# Target in-plane stress of Ru (hcp) by varying the biaxial strain in the (10-10) plane

Using LAMMPS and EAM, we sought the biaxial strain in the (10-10) plane at which the in-plane stress of Ru (hcp) comes to 1.86 GPa, with a tolerance of 0.80 GPa. Runs are available only at -1.5, -0.75, +0.75 and +1.5 %.

The run at +1.5 % comes first and gives 3.86 GPa. So far the result is too high, and more stretching needs more tensile stress. The search therefore moves to +0.75 %, with 1.97 GPa. That matches 1.86 GPa within tolerance, so the search stops here, after two runs.